The task: among 10 crystals that contain cadmium, find one with a bulk modulus of 49.73 GPa, within 0.60 GPa. Each candidate takes a PBE calculation in CP2K, run one after another.

The table below lists the volume per atom of every candidate, taken from earlier calculations.

```
candidate         structure  volume per atom (Å³)
Cd4Te3S               P-43m                  33.7
CdTe                 P3_121                  32.5
CsCdF3     cubic perovskite                  19.2
CdSnTeSe                 C2                  29.2
GaCd2Ni3             P4/mmm                  14.5
CdHgSeS                P3m1                  28.6
CaCd2As2              P-3m1                  25.0
ZnCd2Se3               P3m1                  28.0
CdHgTeSe               P3m1                  33.7
HgCdSe2               P-4m2                  30.6
```

Earlier results for crystals that contain cadmium show that those with a larger volume per atom mostly have a lower bulk modulus. We use this to guide the choice.

First comes Cd4Te3S: 40.07 GPa.

The result is below the target, so we move to a smaller volume per atom. The crystal HgCdSe2, at 30.6 Å³, gives 44.02 GPa.

From the last two results, a linear estimate gives a volume per atom of about 26.1 Å³. We take CaCd2As2, the nearest remaining crystal at 25.0 Å³, and get 49.64 GPa.

This crystal meets the target within the tolerance, and the search ends after three runs.